My aim was to find the strain along [110] under uniaxial stress for which the effective hole mass of MgSiP2 (I-42d) comes to 0.438 mₑ with an accuracy of 0.005 mₑ. I did this with PBEsol in VASP. Only -4.5, -3, -1.5 and 0 % could be used as settings in my runs.

For a starting point I chose 0 %. This gave 0.340 mₑ. I began with the extreme setting, but the value it gave was too low. All remaining settings lay on one side of it. With -1.5 % I obtained 0.344 mₑ. The value was getting closer but had not reached the target yet. I therefore tried -3 %, a bit further on, which gave 0.349 mₑ. I had moved in the right direction but was still short of the target, so my next run was at -4.5 %, further along. The result was 0.439 mₑ. Because this result is within the tolerance of the target, I did not need any further runs.